Which of the crystals that contain tin has the wanted effective hole mass

This entry records a search among 8 crystals that contain tin for an effective hole mass of 0.424 mₑ, within 0.010 mₑ. I run rev-vdW-DF2 in CP2K 2026.2 for one candidate at a time. From earlier calculations I already have the minimum direct gap for every candidate, listed below.

```
candidate         minimum direct gap (eV)
SiSnP2 (R3m)                          1.2
Ge2Sn2Se3S (Pm)                       0.8
GeSnSe2 (Pmn2_1)                      0.8
K2Sn2SbP (P3m1)                       0.3
ZnSnS2 (R3m)                          1.0
Pt2SnS6 (P-31m)                       1.0
GeSnSe2 (Pmc2_1)                      0.9
GeSnS2 (Pmc2_1)                       1.3
```

Among crystals that contain tin, a larger minimum direct gap has mostly gone with a larger effective hole mass in earlier results, so I let that guide which candidate to try. I start with K2Sn2SbP, which gives 0.266 mₑ. The value falls short, so the next candidate is Ge2Sn2Se3S, with the larger minimum direct gap of 0.8 eV. I get 0.231 mₑ. The rule of thumb fails for Ge2Sn2Se3S: the result moved away from the target. Clearly the minimum direct gap is not all that matters. I keep searching. To bring the value up I go to a larger minimum direct gap: SiSnP2 at 1.2 eV gives 0.422 mₑ. This crystal meets the target within the tolerance, and I stopped after three runs.